# Finding the isotropic strain that gives HfO2 (fluorite) a prescribed volume per atom

For HfO2 (fluorite), the volume per atom depends on the isotropic strain. The aim is to find the setting that gives 10.94 Å³ within a tolerance of 0.04 Å³, and PBE calculations in the unnamed plane-wave code are used for this. Calculations can be carried out at the following settings only: -1.98, -1.37, -0.69, 0, +0.81 and +5.35 %.

A starting value of 10.82 Å³ is obtained at -0.69 %. The next setting is fixed by the observation that a stretched lattice has more volume per atom. As the present value is too low, the run is made at +5.35 %. It gives 12.91 Å³. As the target lies between the outcomes at -0.69 % and +5.35 %, the next run is placed at +0.81 %. This yields 11.31 Å³. The linear estimate from the last two runs is about -0.24 %. Since 0 % is the nearest available setting, it is chosen, and it gives 11.04 Å³. No setting meets the tolerance. The neighbouring settings -0.69 % and 0 % give results on either side of 10.94 Å³, and the nearer of them, from 0 %, is 11.04 Å³. Linear interpolation between the two places the target at about -0.31 %.

For reference, every run is summarized below in the order of execution.

```
strain (%)	volume per atom (Å³)
-0.69	10.82
5.35	12.91
0.81	11.31
0	11.04
```